### Matching a target minimum direct gap within a set of crystals of two elements

We search 14 crystals of two elements for a crystal with a minimum direct gap of 3.23 eV, accepting deviations up to 0.20 eV. Each candidate is calculated separately with HLE17 in VASP. The geometries entering the calculations had been obtained earlier by relaxation with HSE06. The candidates are listed below together with their mean atomic mass, which is known beforehand.

```
candidate    structure  mean atomic mass (u)
SnO2             I-42d                  50.2
In2O3             R-3c                  55.5
ZnTe          wurtzite                  96.5
BN            wurtzite                  12.4
GeO2             I-42d                  34.9
CaO          rock salt                  28.0
ZnTe            P6_422                  96.5
SiO2            P3_221                  20.0
TiO2              Pnma                  26.6
HfO2          P4_2/nmc                  70.2
SnO2            rutile                  50.2
SiGe       zinc blende                  50.4
GeTe               R3m                 100.1
AlN           wurtzite                  20.5
```

The choice of candidate follows a trend seen in earlier results for crystals of two elements: where the mean atomic mass is higher, the minimum direct gap is mostly smaller. We begin with GeTe, and the calculation gives 1.16 eV. To raise the value toward the target, a crystal with a lower mean atomic mass is chosen next: In2O3, at 55.5 u, which gives 2.12 eV. This is too low, so the next candidate should have a lower mean atomic mass. We choose GeO2, whose mean atomic mass is 34.9 u, and obtain 4.76 eV. The result is above the target, so we continue with SnO2 (I-42d), a candidate with a higher mean atomic mass (50.2 u), and obtain 3.19 eV. With this value inside the tolerance, the crystal sought has been found, and the search ends after four runs.